### Selection of crystals that contain cadmium by Young's modulus

The aim was to find which of 12 crystals that contain cadmium had a Young's modulus of 27.78 GPa, within 2.00 GPa. The Young's modulus was calculated for one candidate at a time with PET-OMAD-S in UPET.

The table below lists the mean nearest-neighbour distance of the candidates, taken from earlier calculations.

| candidate | structure | mean nearest-neighbour distance (Å) |
|---|---|---|
| MgCdSeS | P3m1 | 2.516 |
| MgCd2Hg3S6 | Cm | 2.497 |
| ZnCd2HgSe2S2 | P3m1 | 2.479 |
| In2CdS4 | I-4 | 2.483 |
| Sc2CdSe4 | I-4 | 2.567 |
| MgCdO2 | I-42d | 2.032 |
| Sr2TlCdHg4 | R-3m | 3.166 |
| Cd2SiSnAs4 | Aem2 | 2.449 |
| KCdCl3 | cubic perovskite | 2.792 |
| Mg3CdTe4 | P-43m | 2.789 |
| CsCdSb | P4/nmm | 3.211 |
| CdAs2 | I4_122 | 2.529 |

Among crystals that contain cadmium, a larger mean nearest-neighbour distance mostly went with a lower Young's modulus in earlier results, and the search made use of this.

The search started from MgCd2Hg3S6, which gave 43.31 GPa. To bring the value down, a larger mean nearest-neighbour distance was needed. Mg3CdTe4, with a mean nearest-neighbour distance of 2.789 Å, came next and gave 27.89 GPa. The target of 27.78 GPa was met by Mg3CdTe4, at 27.89 GPa, after two runs.